Problem: which of 9 crystals that contain hafnium has a formation energy of -2.771 eV/atom, within 0.090 eV/atom? The formation energy is calculated for one candidate at a time with vdW-DF-C09 in SIESTA.

Before starting, we collect the mean nearest-neighbour distance of each candidate from earlier calculations in a table.

| candidate | structure | mean nearest-neighbour distance (Å) |
|---|---|---|
| ZrHfW2Mo2 | Imm2 | 2.82 |
| LaHfPt2 | Amm2 | 2.85 |
| ZrHf2Se5S | P3m1 | 2.65 |
| SrHfSnPbO6 | P4/mmm | 2.22 |
| SrHfO3 | P4/mbm | 2.18 |
| HfTeS | P3m1 | 2.65 |
| ZrHf2Se2S4 | C2/m | 2.56 |
| Zr4Hf4C3N5 | Cm | 2.27 |
| Hf2Al2O7 | C2/m | 1.83 |

Here we rely on earlier results for crystals that contain hafnium, in which a larger mean nearest-neighbour distance mostly goes together with a higher formation energy. The first candidate is HfTeS, whose formation energy comes out as -1.308 eV/atom. Too high, then. Next is SrHfO3, whose mean nearest-neighbour distance of 2.18 Å is smaller, and it yields -3.800 eV/atom. By a straight line through the two latest results, the target lies near a mean nearest-neighbour distance of 2.37 Å. Trying Zr4Hf4C3N5 (2.27 Å) gives -1.854 eV/atom. Next, a linear estimate gives a mean nearest-neighbour distance of about 2.23 Å, and SrHfSnPbO6, with 2.22 Å, is the closest candidate left. It gives -2.617 eV/atom. Taken together, the results so far and the rule that guided the search place the wanted crystal at a mean nearest-neighbour distance between 2.18 Å and 2.22 Å. None of the untried candidates falls in that interval, so the search ends here without a match. The closest result was that of SrHfSnPbO6, at -2.617 eV/atom.